The density of GaN (wurtzite) as a function of biaxial strain in the (0001) plane

Using LDA in CP2K, I searched for the biaxial strain in the (0001) plane that brings the density of GaN (wurtzite) to 6.102 g/cm³, within 0.010 g/cm³. The available settings are 0, +1, +2 and +3 %. No runs are possible between or beyond these values.

At 0 %, the first run gave 6.195 g/cm³.

The current value is too high. Stretching a crystal usually lowers its density, so I chose +1 % as the next setting. It gave 6.103 g/cm³. This run meets the target. The answer is +1 %, with 6.103 g/cm³, found in two runs.